The aim here is to find which of 12 crystals of four elements has a minimum direct gap of 1.1 eV within 0.1 eV, calculating the minimum direct gap with PBEsol in the unnamed code for one candidate at a time. Known from earlier work, the formation energy of each candidate appears in the table below.

```
candidate           formation energy (eV/atom)
HfGaN2F (P-6m2)                        -1.2309
GaCu2BSe4 (I-4)                        -0.2837
Y2TlCuS4 (Cmcm)                        -1.5068
TaNbP2O10 (Pm)                         -2.1454
AlGa2AsN2 (C222_1)                     -0.4204
KLaTi2O6 (Amm2)                        -3.1523
AlCd2AuSe4 (I-42m)                     -0.5027
TaNbGa2O8 (P2)                         -2.4483
MgGePN (P3m1)                          -0.4208
Sc2TaBiO8 (I-4)                        -2.5961
HfTi2Pb3O9 (Cmmm)                      -2.4182
ScGa2InO6 (Imm2)                       -2.2657
```

For crystals of four elements, previous results indicate that the minimum direct gap is mostly smaller when the formation energy is higher, and the search made use of this.

For TaNbGa2O8, the first candidate, the calculated minimum direct gap is 3.3 eV.

To bring the value down, the search moves to a higher formation energy and takes GaCu2BSe4 (-0.2837 eV/atom), which gives 0.9 eV.

The two most recent results, joined by a straight line, point to a formation energy near -0.4641 eV/atom, and AlCd2AuSe4, with -0.5027 eV/atom the closest of those left, gives 0.2 eV.

Against the expected trend, the result for AlCd2AuSe4 lies further from the target, a sign that more than the formation energy matters. The search proceeds. To raise the value, the search moves to a lower formation energy and takes Y2TlCuS4 (-1.5068 eV/atom), which gives 1.1 eV.

That matches 1.1 eV within the tolerance, so this crystal is the one being looked for.